This memo sets out a search among 10 crystals with the Heusler structure that contain lead for an elastic constant C12 of 41 GPa within 4 GPa, calculating one candidate at a time with PET-OMat-S in UPET 0.3.1.

Values of formation energy from earlier calculations are available for all candidates and are given here.

| candidate | formation energy (eV/atom) |
|---|---|
| LiSnPb2 | -0.1071 |
| VPd2Pb | -0.0144 |
| ZnNi2Pb | 0.1026 |
| Li2InPb | -0.2715 |
| Ac2ZnPb | -0.3586 |
| VCo2Pb | 0.2940 |
| CoAg2Pb | 0.4764 |
| VNi2Pb | 0.2211 |
| FeRu2Pb | 0.3930 |
| CdCu2Pb | 0.2316 |

Among crystals with the Heusler structure that contain lead, a higher formation energy has generally gone with a higher elastic constant C12 in earlier results, and the search is steered accordingly.

First candidate: VCo2Pb, giving an elastic constant C12 of 133 GPa. The value exceeds the target. We therefore moved to Li2InPb, whose formation energy is lower at -0.2715 eV/atom, and obtained 24 GPa. From the last two results, a linear estimate puts the target at a formation energy of roughly -0.1833 eV/atom. Among those left, LiSnPb2 is nearest with -0.1071 eV/atom. It yielded 42 GPa. LiSnPb2 gives 42 GPa, which satisfies the target. In total, three runs were needed.